We search 12 crystals that contain lanthanum for a formation energy of -2.826 eV/atom, within 0.090 eV/atom. Each candidate is calculated in turn with r2SCAN in the unnamed code. The table below gives the mean nearest-neighbour distance of every candidate. These values come from earlier calculations.

| candidate | mean nearest-neighbour distance (Å) |
|---|---|
| LaInSe3 (Pnma) | 2.7706 |
| La3InO (Pm-3m) | 2.7534 |
| NaSrLaTeO6 (F-43m) | 2.1150 |
| LaSc2S4Br (P4/mmm) | 2.5837 |
| La2NiO4 (I4/mmm) | 2.1306 |
| LaPd2As2 (I4/mmm) | 2.6889 |
| LaNi2P2 (I4/mmm) | 2.4524 |
| La2TiZnO6 (Fm-3m) | 2.1008 |
| LaNi2SiSn (I4mm) | 2.5219 |
| Ba2LaSbO6 (Fm-3m) | 2.2411 |
| LaGaNi2Si (I4mm) | 2.4916 |
| CaLa2Te4 (I-42d) | 3.2158 |

Earlier results for crystals that contain lanthanum show that those with a larger mean nearest-neighbour distance mostly have a higher formation energy. This guides the choice of candidate.

LaSc2S4Br is calculated first. It gives -2.156 eV/atom.

The result is too high. We turn to a smaller mean nearest-neighbour distance and choose Ba2LaSbO6 (2.2411 Å). It yields -2.854 eV/atom.

This meets the target of -2.826 eV/atom, so the search ends here.